We searched 10 films that contain oxygen for a minimum direct gap of 3.0 eV within 0.1 eV, calculating one candidate at a time with RPBE in SIESTA. Earlier calculations give the mean nearest-neighbour distance of each candidate:

```
candidate,crystal structure,film,mean nearest-neighbour distance (Å)
Si2Sn3O10(001),–,"8 Å, Si at the surface",1.827
Zr3Hf3Se4O8(001),–,"8 Å, Se at the surface",2.217
Ta2O5(010),Cmmm,19.7 Å,1.951
TiO2(100),P4_2/mnm,6.9 Å,1.892
SiGeO4(110),I4_1md,6.5 Å,1.796
Hf2Sn3O10(001),–,"8 Å, Hf at the surface",2.013
ZnP2O6(001),C2/c,4.7 Å,1.586
SnO2(001),–,"8 Å, Sn at the surface",2.041
SiO2(100),rutile,10.5 Å,1.762
Zr3Hf3S4O8(001),–,"8 Å, S at the surface",2.174
```

Following earlier results for films that contain oxygen, in which a larger mean nearest-neighbour distance mostly came with a smaller minimum direct gap, the choice is made accordingly.

We start with SnO2(001), which gives 0.4 eV.

Too low. Next is ZnP2O6(001), with the smaller mean nearest-neighbour distance of 1.586 Å, giving 3.0 eV.

That is within tolerance. This crystal is the one looked for, and the search ends.